The pressure that gives In2CdGeO6 (P-6m2) a chosen mean nearest-neighbour distance

The task is to find a pressure for In2CdGeO6 (P-6m2). At that pressure, the mean nearest-neighbour distance should be 1.951 Å, within 0.001 Å. Calculations with LDA in VASP answer this. The settings at which a calculation may be performed are restricted to 0, 2.5, 5, 7.5 and 10 GPa.

The search begins at 2.5 GPa. There the value is 1.971 Å. So far the result was too high. It is known that pressure usually brings the atoms closer together. That pointed to 5 GPa as the next setting. The run gave 1.964 Å. The last two runs give a straight line. That line hits the target at roughly 9.6 GPa. So the next run is at 10 GPa. It yields 1.951 Å. The target is met within the tolerance. That ends the search after three runs.